The question was which of 9 crystals of two elements had a volume per atom of 11.04 Å³, within 0.70 Å³. We calculated the volume per atom one candidate at a time, with rPW86PBE in ABACUS.

This was the mean atomic mass we already knew for each candidate:

| candidate | mean atomic mass (u) |
|---|---|
| InP (zinc blende) | 73 |
| NaCl (rock salt) | 29 |
| Ag2S (antifluorite) | 83 |
| KCl (rock salt) | 37 |
| SnSe2 (CdI2 type) | 92 |
| ZnS (zinc blende) | 49 |
| CaF2 (fluorite) | 26 |
| PbTe (rock salt) | 167 |
| SiC (zinc blende) | 20 |

We relied on a trend from earlier results for crystals of two elements: a higher mean atomic mass mostly came with a larger volume per atom.

Our first calculation was for CaF2 and gave a volume per atom of 14.01 Å³.

It was too high, so we went for a crystal with a lower mean atomic mass. That was SiC, at 20 u, and it came out at 10.78 Å³.

So this crystal was the one, and the search ended.